## Finding the biaxial strain in the (110) plane that gives LuNi2B2C (I4/mmm) the wanted in-plane stress

We want to find the biaxial strain in the (110) plane at which LuNi2B2C (I4/mmm) has an in-plane stress of −4.176 GPa, within 0.400 GPa. The runs are done with PET-OMat-S in UPET 0.3.1. Keep in mind that calculations are available only at -1, -0.5, +0.5 and +1 %, so the answer has to be one of these settings.

At +0.5 %, the first calculation yields 1.953 GPa. So far the result is too high. Recall that more stretching needs more tensile stress. Following that, we try −0.5 % next and obtain −2.135 GPa. Fitting a straight line to the last two results suggests −1.00 %. Rounding to the nearest available setting, we run −1 % and get −4.339 GPa. The target is met within the tolerance, and the search is complete.

The following table gathers every run from the steps above, in the order they were made.

| strain (%) | in-plane stress (GPa) |
|---|---|
| 0.5 | 1.953 |
| −0.5 | −2.135 |
| −1 | −4.339 |